# Locating a desired value of longitudinal speed of sound among crystals that contain iron

To find which of 11 crystals that contain iron reaches a longitudinal speed of sound of 4.939 km/s to within 0.080 km/s, candidates were calculated in turn using SevenNet-l3i5 as implemented in SevenNet.

The candidates and their mean nearest-neighbour distance, as known from earlier calculations, are set out below.

| candidate | mean nearest-neighbour distance (Å) |
|---|---|
| CsSrFe4As4 (C2/m) | 2.5260 |
| Ta5NbFe7 (R3m) | 2.5652 |
| Fe3CoNi8 (Pmmm) | 2.4800 |
| Fe2CoNi (Pmmm) | 2.4226 |
| Ti2FeNiO6 (R3) | 1.9201 |
| AlInFe2Co4 (P4/nmm) | 2.4990 |
| MnFe2Pd5Pt4 (Pmmm) | 2.7373 |
| ZrFeP (P-62m) | 2.4807 |
| AlGaFePd (P4mm) | 2.5189 |
| AlFe2Mo (Heusler) | 2.5351 |
| FeCoNi (Imm2) | 2.4620 |

Earlier results for crystals that contain iron show that those with a larger mean nearest-neighbour distance mostly have a lower longitudinal speed of sound, and this trend guided the choice.

The search begins with AlInFe2Co4, which gives 5.826 km/s.

As the value is above the target, MnFe2Pd5Pt4 is chosen next for its larger mean nearest-neighbour distance of 2.7373 Å, and it gives 4.572 km/s.

The result lies below the target, and the search moves to a smaller mean nearest-neighbour distance. For Ta5NbFe7 (2.5652 Å) the calculation yields 4.945 km/s.

This crystal is therefore the one that was sought, and the search ended there.